Calculations with AM05, run in VASP, are used to find the strain along [110] under uniaxial stress that brings the density of Hf2TiSiO8 (I-4m2) to 6.800 g/cm³, allowing 0.004 g/cm³ either way. Only certain settings are open to the calculations here, namely -2.4, -1.2, 0, +1.2 and +2.4 %.

We begin at 0 %, which yields 6.845 g/cm³. At this point the value is too high. It is well established that stretching a crystal usually lowers its density, so +2.4 % is the sensible next step. It gives 6.802 g/cm³. That lies within the tolerance, and no further runs are needed.